# Finding the share of O replaced by S at which PbO (Pbcm) reaches a target band gap

At which share of O replaced by S does the band gap of PbO (Pbcm) come to 0.6 eV, within 0.1 eV? This was determined from r2SCAN+rVV10 calculations in the unnamed plane-wave code. Only the settings 0, 25, 50 and 100 % are accessible in the present set of runs.

Starting from 25 %, we obtain 2.0 eV. The value exceeds the target, and with a single run the direction is unknown. At 50 %, a second calculation gives 1.2 eV. Continuing beyond the previous setting to 100 % gives 0.6 eV. Since this result is within the tolerance, no further runs were needed. In total, the search took three runs.